## YGaN2 (P-4m2): determination of the biaxial strain in the (001) plane required for a specified mean nearest-neighbour distance

We require the biaxial strain in the (001) plane that brings the mean nearest-neighbour distance of YGaN2 (P-4m2) to 2.0597 Å (tolerance 0.0009 Å). Runs were made with Quantum ESPRESSO 7.5 at the PBEsol level. For this study, calculations are possible at -3, -2, -1 and 0 % and at no other setting.

A first calculation at 0 % yields 2.0649 Å. The value so far is too high. Since stretching a crystal usually moves its atoms apart, the next setting is -1 %, on the side this indicates. It gives 2.0594 Å. That is close enough to the target, and the search stops at this point.